The task is to find a strain along [0001] under uniaxial stress for Co3NiCu (R3m). At that strain along [0001] under uniaxial stress, the mean nearest-neighbour distance should be 2.4352 Å, within 0.0007 Å. Calculations with PBEsol in Quantum ESPRESSO answer this. The settings at which a calculation may be performed are restricted to -1.6, -0.8, 0, +0.8 and +1.6 %.

A first calculation at 0 % gives 2.4279 Å.

So far the result was too low. It is known that stretching a crystal usually moves its atoms apart. That pointed to +0.8 % as the next setting. The run gave 2.4348 Å. This result is within the tolerance. In total the search used two runs.